Finding the pressure that gives Ge2SnTe3 (P4/mmm) a target lattice parameter a

For Ge2SnTe3 (P4/mmm) we ask which pressure gives a lattice parameter a of 4.176 Å within 0.009 Å. The answer comes from a series of PBE calculations carried out in CP2K 2026.2. The available settings are 0, 2, 4, 6 and 8 GPa, and no others can be used for a run.

We begin with 0 GPa, which gives 4.369 Å. The value so far is too high. Since pressure usually shortens the lattice parameters, the next run uses 4 GPa, which gives 4.263 Å. Fitting a straight line through the last two results gives about 7.3 GPa. The next run is at 8 GPa, as close as we can get, and it gives 4.181 Å. Since this lies within the tolerance, we stop here.